# Selecting from crystals of space group Imm2 by minimum direct gap

Goal: among 11 crystals of space group Imm2, a crystal with a minimum direct gap of 0.9 eV (within 0.1 eV). Each candidate was run singly with r2SCAN+rVV10 in VASP. Before these runs, the structures had been relaxed using r2SCAN.

Known beforehand, the mean atomic mass of each candidate is listed below.

| candidate | mean atomic mass (u) |
|---|---|
| In5As3P2 | 86.08 |
| Mg2Zn3O5 | 32.47 |
| ZrHfTiO6 | 45.95 |
| In2B3P5 | 41.69 |
| In2B3As5 | 63.67 |
| Al2B3Sb5 | 69.52 |
| In2B3N5 | 33.21 |
| ZnSiO3 | 28.29 |
| HfTiGeO6 | 43.89 |
| YScInN3 | 48.45 |
| Cd2HgTe2S | 118.78 |

Earlier results for crystals of space group Imm2 showed that those with a higher mean atomic mass mostly had a smaller minimum direct gap. This guided the choice of candidates.

Started with In2B3As5, which gave 0.4 eV. Result too low. Moved to a lower mean atomic mass with ZrHfTiO6 (45.95 u): 2.1 eV. Linear estimate from the last two results: target at a mean atomic mass of about 58.46 u. Closest remaining candidate was YScInN3 (48.45 u). Result: 2.0 eV. The search ended without a match. The results so far and the rule guiding the search indicated that the wanted crystal should have a mean atomic mass between 48.45 u and 63.67 u, but none of the untried candidates fell in that range. The closest result was that of In2B3As5, at 0.4 eV.